Among 12 crystals of space group P-42m that contain selenium I want to find one with a band gap of 2.07 eV, within 0.08 eV. The band gap is computed with PBE in VASP 6.6.1 for one candidate after another. The table below lists the formation energy of every candidate, taken from earlier calculations.

```
candidate,formation energy (eV/atom)
Li3PSe2S2,-0.851
Li6WSiSe8,-0.837
Zn4TeSe2O,-0.677
MgCd3Se2S2,-0.798
NaLi2ZrCuSe4,-1.068
NaLi2HfCuSe4,-1.067
Zr2HfTiSe8,-1.004
Mg2ZnCdSe4,-0.949
NaLi2CuMoSe4,-0.651
NaLiTiCu2Se4,-0.876
Cu2AuAsSe4,-0.070
Zn4TeSeO2,-0.773
```

Within crystals of space group P-42m that contain selenium, earlier results point to a trend: the formation energy and the band gap mostly move in opposite directions. I choose the next candidate with this in mind. Starting with Li6WSiSe8, I get 0.00 eV. That is too low, so I turn to a crystal with a lower formation energy: NaLi2ZrCuSe4, at -1.068 eV/atom. It gives 2.07 eV. That meets the target 2.07 eV within the tolerance, so the search ends with this crystal.